# Determination of the pressure at which GaAs (Pa-3) attains a prescribed lattice parameter a

The following question is considered: at which pressure is a lattice parameter a of 7.0452 Å obtained for GaAs (Pa-3), within 0.0080 Å? It is answered by calculations with GFN1-xTB in tblite. The settings open to calculation are restricted to 0, 1, 2 and 4 GPa.

A value of 7.0697 Å results from the first run, at 0 GPa. Because the current result is too high and pressure usually shortens the lattice parameters, the search proceeds to 2 GPa. The value found there is 6.9915 Å. A linear estimate from the last two runs places the target at about 0.6 GPa. The run is therefore made at 1 GPa, the nearest available setting, and yields 7.0294 Å. No setting meets the tolerance. The settings 0 GPa and 1 GPa are neighbours, and their results enclose the target of 7.0452 Å without either coming close enough. Of the two, 1 GPa comes closest, giving 7.0294 Å. Interpolating linearly between them, the target would be reached at about 0.6 GPa.

The runs described above are listed in the table below in the order in which they were carried out.

```
pressure (GPa)   a (Å)
0               7.0697
2               6.9915
1               7.0294
```